This brief looks for the strain along the line at right angles to a shortest lattice vector under uniaxial stress at which C (single layer) has a maximum zone-centre phonon frequency without LO shift of 1556.9 cm⁻¹, to within 5.0 cm⁻¹. The calculations use GFN1-xTB and are run with tblite. For reference, the available settings are -2, -1, 0, +1 and +2 %, and no others.

The search starts at 0 %, with a result of 1503.7 cm⁻¹. The value is below the target, and a single run cannot tell the direction, so we try -1 % next. The result is 1531.0 cm⁻¹. From the last two runs, a linear estimate gives roughly -1.9 %. The next run is at -2 %, the nearest available setting, with a result of 1557.8 cm⁻¹. The value is now close enough to 1556.9 cm⁻¹, and the search ends after three runs.